Which of these 9 crystals of space group I4_1/a has a formation energy of −2.72 eV/atom, within 0.10 eV/atom? We find out by calculating one candidate after another with PBE in CP2K. The table lists the volume per atom of every candidate, taken from earlier calculations.

\begin{tabular}{lr}
\hline
candidate & volume per atom (Å³) \\
\hline
ZrHfSe4 & 24.451 \\
ZrTiO4 & 11.063 \\
NiAg2O4 & 12.152 \\
HfSnSe4 & 25.288 \\
CaWO4 & 13.568 \\
HfSiO4 & 9.829 \\
BaWO4 & 17.401 \\
HfTaO4 & 11.041 \\
HfGeO4 & 10.531 \\
\hline
\end{tabular}

Earlier results for crystals of space group I4_1/a show that those with a larger volume per atom mostly have a higher formation energy. That guides the choice here.

1. ZrHfSe4 first. Its formation energy is −1.08 eV/atom.
2. Above target. Next is BaWO4, with a smaller volume per atom of 17.401 Å³. Result: −2.74 eV/atom.

That matches the target of −2.72 eV/atom, so this crystal is the one, found after two runs.